**Finding the share of Ru replaced by Ag at which Ru (hcp) reaches a target lattice parameter a**

At which share of Ru replaced by Ag does the lattice parameter a of Ru (hcp) reach 2.6993 Å, within 0.0005 Å? We answer this with PBEsol calculations in the unnamed plane-wave code. The settings you can choose from are 0, 2.78, 4.17 and 6.25 %, and nothing in between can be run.

The calculation at 2.78 % comes out at 2.6933 Å. We are below the target. To find out which direction helps, we run at 0 % as well, which gives 2.6899 Å. Fitting a straight line through the last two runs gives about 7.7 % for the target. The next run is therefore at 6.25 %, the nearest available setting, and gives 2.6990 Å. This is within the tolerance, so the search ends here.